Choosing the strain along [11-20] under uniaxial stress at which SrBi2O6 (P-31m) attains a required minimum direct gap

For SrBi2O6 (P-31m), which strain along [11-20] under uniaxial stress gives a minimum direct gap of 2.49 eV, within 0.01 eV? We answer this with calculations in VASP, using mBJ. The calculations use structures that had previously been relaxed with r2SCAN. Only the settings 0, +1, +2 and +3 % are available for calculation.

The first run, at +1 %, gives 2.58 eV.

The result exceeds the target, but it does not tell us which way to go. A second run at 0 % gives 2.63 eV.

A straight line through the last two runs reaches the target at about +2.8 %. The nearest available setting is +3 %, which gives 2.47 eV.

The target lies between the results at +1 % and at +3 %, so the next run is at +2 %, between the two. It gives 2.53 eV.

The target of 2.49 eV lies between the results for +2 % and +3 %, which are neighbouring settings, yet neither result falls within the tolerance. The closer of the two is +3 %, with 2.47 eV. A straight line between the two results reaches the target at about +2.7 %.